The volume per atom of crystals of space group P4/nmm: a search for a set value

We look for a volume per atom of 11.81 Å³, within 0.70 Å³, among 11 crystals of space group P4/nmm. Each candidate is calculated separately. The method is r2SCAN, the program VASP 6.6.1.

We start from the mean atomic mass, which is known for all candidates:

```
candidate   mean atomic mass (u)
CdCoO2                      50.8
TiCu                        55.7
FeMo                        75.9
GaAu                       133.3
RuWN                        99.6
RbCdSb                     106.5
WO3                         58.0
SrCu2Sb2                    91.6
SnPbSe2                    121.0
BaNaHfBiO6                  64.4
Al6AuSn                     59.7
```

Earlier results hold a useful hint for crystals of space group P4/nmm. Those with a higher mean atomic mass tend to have a larger volume per atom. So the mean atomic mass guides the search.

1. First we calculate GaAu. Its volume per atom is 17.59 Å³.
2. The value is above the target. Next comes RbCdSb, whose mean atomic mass is lower at 106.5 u. The result is 34.57 Å³.
3. The result for RbCdSb moved away from the target, against the rule of thumb. So the mean atomic mass is not all that counts. We continue the search. Since the result exceeds the target, the next candidate should have a lower mean atomic mass. This is CdCoO2 (50.8 u), which gives 11.46 Å³.

We have found a match. CdCoO2 gives 11.46 Å³.